At what biaxial strain in the (001) plane does ZrHf3O8 (Amm2) have a band gap of 4.25 eV, to within 0.03 eV? I find out with calculations in CP2K 2026.2, using PBEsol. Before these calculations I relaxed the crystal structures with a different method, r2SCAN. The available settings are limited to 0, +1, +2 and +3 %. No other settings can be run.

At 0 % the result is 4.46 eV. I began at an extreme setting, and the value came out too high. That leaves the settings on a single side, and of these I take +2 % next. The result is 4.05 eV. On a straight line through the last two runs the target lies at about +1.0 %, so I go to +1 %, the nearest setting on offer. It gives 4.25 eV. This result lies close enough to 4.25 eV, and the search ends after three runs.